Screening crystals that contain aluminium for a particular longitudinal speed of sound

Calculations with SevenNet-0 in SevenNet 0.13.0 are used to identify which of 11 crystals that contain aluminium reaches a longitudinal speed of sound of 5.0 km/s, within 0.1 km/s. The candidates are treated one at a time.

The following table gives the mean nearest-neighbour distance for every candidate, taken from earlier calculations.

| candidate | mean nearest-neighbour distance (Å) |
|---|---|
| Al4Ni3Ru (P4/mmm) | 2.53 |
| AlGaIn3P5 (C222_1) | 2.48 |
| Mg4ScAlO7 (P6_3/mmc) | 1.97 |
| ScAl2N3 (I-4m2) | 1.95 |
| Al7Sb2P5 (R3m) | 2.40 |
| Al4Ni2PtRu (R-3m) | 2.53 |
| La2ScAlO6 (R-3) | 2.05 |
| YAl3 (Cu3Au type) | 3.01 |
| LuScAl2S6 (P2_1/c) | 2.39 |
| AlInPd (half-Heusler) | 2.69 |
| Al2Ga3InN6 (P3m1) | 1.95 |

In crystals that contain aluminium, as earlier calculations show, a larger mean nearest-neighbour distance mostly coincides with a lower longitudinal speed of sound. The search takes this tendency as its guide.

The search starts with Al7Sb2P5, which gives 6.0 km/s.

Since the value is too high, the next candidate should have a larger mean nearest-neighbour distance. AlInPd, with 2.69 Å, gives 4.0 km/s.

Since the value is too low, the next candidate should have a smaller mean nearest-neighbour distance. AlGaIn3P5, with 2.48 Å, gives 5.0 km/s.

This crystal fulfils the requirement, and no further candidates need to be examined.